Solving for pressure at a prescribed density of Ni8Si3Ge (Imm2)

Question: at which pressure does the density of Ni8Si3Ge (Imm2) reach 8.03 g/cm³, within 0.01 g/cm³? Answered by calculations with MACE-MPA-0 in MACE. Runs can be made only at 0, 2, 4, 6 and 8 GPa.

First result, at 0 GPa, is 7.73 g/cm³. It is known that pressure raises the density. With the value too low, the search moves to 2 GPa, which gives 7.81 g/cm³. The last two runs, joined by a straight line, put the target near 7.5 GPa. Run at 8 GPa, the closest available: 8.03 g/cm³. That meets the target of 8.03 g/cm³ within the tolerance, so no further run is needed.